## Biaxial strain in the (001) plane needed for a chosen strain normal to the plane in Al2Os (I4/mmm)

This search finds the biaxial strain in the (001) plane for which the strain normal to the plane of Al2Os (I4/mmm) equals 0.606 % within 0.100 %. Calculations: r2SCAN, the unnamed code. The available settings are -1.6, -0.8, +0.8 and +1.6 %. No other settings can be run.

First run: +1.6 %, giving -1.022 %. The value so far is too low. Since a crystal that is stretched in a plane usually gets thinner across it, the next setting is +0.8 %. It gives -0.532 %. The linear estimate is about -1.06 %. We use -0.8 %, the nearest setting, and obtain 0.574 %. The value is close enough. The search ends after three runs.